Matching a target Debye temperature within crystals of three elements

This search covered 14 crystals of three elements and sought a Debye temperature of 142 K, within 30 K. Each candidate was calculated individually with MACE-MPA-0+D3(BJ) using MACE.

Earlier calculations had provided the volume per atom for every candidate, as summarised in the following table.

```
candidate         volume per atom (Å³)
TaPO4 (Cmmm)                      9.98
Mg4ZnO5 (C2/m)                    9.44
Cu3AgO2 (R-3m)                   13.92
Zr3Si3N8 (P-6)                   13.13
Si3SnO8 (P2/m)                    8.97
Zn3Be2O5 (Imm2)                   9.69
Al5In3O12 (P1)                    9.62
ScTaO4 (I-4m2)                   13.30
Hg3SeS2 (C2)                     24.84
NbAsO4 (P-1)                     13.73
Li2PtH4 (I4/mmm)                  9.24
YGaO3 (P3m1)                     12.56
Ga2SbAs (Pmc2_1)                 25.70
LuYO3 (R32)                      13.98
```

Candidates were chosen according to earlier findings for crystals of three elements, in which a larger volume per atom mostly accompanied a lower Debye temperature.

The calculation for Li2PtH4, the first candidate, yielded 275 K.

This result was too high, so a crystal with a larger volume per atom was taken next: YGaO3, with 12.56 Å³, gave 361 K.

The result for YGaO3 moved away from the target, contrary to the rule of thumb, so the volume per atom did not determine the outcome alone. The search continued. To lower the result, we selected LuYO3, whose volume per atom of 13.98 Å³ was larger, and obtained 423 K.

Against the expected tendency, LuYO3 gave a value further from the target. The volume per atom was therefore not the only factor, and the search went on. Since the value exceeded the target, the next candidate was chosen with a larger volume per atom. The calculation for Hg3SeS2 (24.84 Å³) yielded 145 K.

This value fell within the tolerance, so the crystal was accepted and the search was concluded.